The aim is to find the share of Ca replaced by Ag at which the density of Ca (fcc) reaches 10.8 g/cm³, within 0.5 g/cm³. Calculations with PBEsol in VASP are used to answer this. Calculations are available only at the settings 0, 25, 50, 75 and 100 %.

The search begins at 25 %, where the result is 3.1 g/cm³. This is too low. A single run does not show which way the setting should move, so a second run is made at 0 %. It gives 1.6 g/cm³. The value moved away from the target. The search therefore turns to the other side, and a run at 50 % gives 5.1 g/cm³. The value moved toward the target without reaching it. Continuing in the same direction, a run at 75 % gives 7.6 g/cm³. The last run came closer but fell short, so the setting is moved further, to 100 %. This gives 10.8 g/cm³. Since this value is within the tolerance of the target value, no further runs are needed.